### Biaxial strain in the (110) plane needed to reach a target mean nearest-neighbour distance in TiC (rock salt)

At which biaxial strain in the (110) plane does the mean nearest-neighbour distance of TiC (rock salt) reach 2.1510 Å, within 0.0007 Å? This is answered here by calculations with PBEsol in GPAW. Keep in mind that runs exist only for -0.8, 0, +0.8 and +1.6 %, so the answer must be one of these settings.

At 0 %, the starting point, the result is 2.1490 Å. The value so far is too low. Since stretching a crystal usually moves its atoms apart, the next setting to try is +1.6 %, which gives 2.1567 Å. The runs at 0 % and +1.6 % lie on either side of the target. At +0.8 %, between them, the value is 2.1526 Å. Between 0 % and +0.8 %, two adjacent settings, the computed value passes 2.1510 Å, but neither result is within the tolerance. +0.8 % is the closer one, with 2.1526 Å. Interpolating linearly, the target would be reached at about +0.44 %.